**Search among crystals that contain aluminium for a target formation energy**

Which of 15 crystals that contain aluminium has a formation energy of -0.802 eV/atom, within 0.100 eV/atom? Candidates were calculated one at a time with LAK in VASP 6.6.1. The candidates, with their mean nearest-neighbour distance from earlier calculations, were as follows.

| candidate | mean nearest-neighbour distance (Å) |
|---|---|
| Sc2AlInO6 (R3) | 1.99 |
| Ti2AlMo (Heusler) | 2.78 |
| Al4Ru3Os (Im-3m) | 2.61 |
| Al5Sb4As (Cm) | 2.63 |
| AlCu2Ru (F-43m) | 2.57 |
| Nb6AlSn (Pm-3) | 2.67 |
| AlCu (CsCl type) | 2.58 |
| Li3Al2GaO6 (P31m) | 1.79 |
| LiAlS2 (R3m) | 2.23 |
| Al4AsP3 (P-43m) | 2.40 |
| Al3SbAs2 (C222) | 2.53 |
| Al3RhIr2 (P-3m1) | 2.60 |
| La2AlBiO6 (P4/mmm) | 2.14 |
| Al6P5N (P31m) | 2.18 |
| Al8Pt3Ru5 (Pm-3m) | 2.58 |

The candidates were ordered using earlier results for crystals that contain aluminium: in those, a larger mean nearest-neighbour distance mostly meant a higher formation energy.

The calculation for Li3Al2GaO6, taken first, gave -2.532 eV/atom.

Being too low, the result pointed to a larger mean nearest-neighbour distance. LiAlS2 (2.23 Å) was calculated next and gave -1.364 eV/atom.

A straight line through the last two results put the target at a mean nearest-neighbour distance of about 2.44 Å. Of the candidates left, Al4AsP3 came nearest, at 2.40 Å, and gave -0.711 eV/atom.

This crystal met the target within the tolerance, so the search ended here.